For CaS (rock salt), the question is which pressure gives a density of 2.75 g/cm³ within 0.01 g/cm³. It is answered with PBEsol calculations, run in ABINIT 10.8.3. Runs are possible at 0, 0.5, 1, 1.5 and 2 GPa, and not at any setting in between.

The search starts at 0 GPa, with a result of 2.68 g/cm³. Here the value is too low, and pressure raises the density. This points to 1 GPa as the next setting, which yields 2.73 g/cm³.

The last two results, joined by a straight line, reach the target at about 1.40 GPa. A run at 1.5 GPa, the nearest setting, gives 2.75 g/cm³. Since this falls within the tolerance, the search is complete after three runs.